A search is made among 9 crystals of space group P3m1 for a Debye temperature of 626.26 K, within 10.00 K. One candidate at a time is calculated, with PBEsol in the unnamed plane-wave code.

Each candidate's mean atomic mass is known from the start. The values are as follows.

```
candidate    mean atomic mass (u)
Y3Sc2InN6                   46.29
Ti2AlRu                     55.95
ZnCd3Te4                   114.13
In3NiAg                    102.20
Zr3HfAl2C2                  66.27
AlWMoC                      79.70
TaNb2MoC2                   81.12
Al2GaSbAs2                  65.88
Cd5HgTe4Se2                119.25
```

Among crystals of space group P3m1, a higher mean atomic mass has mostly gone with a lower Debye temperature in earlier results. The choice is guided by this.

For Ti2AlRu, taken first, the Debye temperature is 405.10 K. Since the last value falls short of the target, a candidate with a lower mean atomic mass is chosen. Y3Sc2InN6 (46.29 u) gives 625.35 K. This crystal matches the target, so the search is stopped. Total: two runs.